The aim is the strain along [0001] under uniaxial stress giving Fe2S3 (R-3c) a volume per atom of 13.696 Å³, within 0.020 Å³, found by PBE calculations in SIESTA. Results are available solely for -3, -1.5, 0, +1.5 and +3 %.

A first calculation at 0 % yields 13.810 Å³. With the current value too high, the search moves to −1.5 %, because stretching a crystal usually gives it more volume. This setting gives 13.701 Å³. The target of 13.696 Å³ is thus met within the tolerance.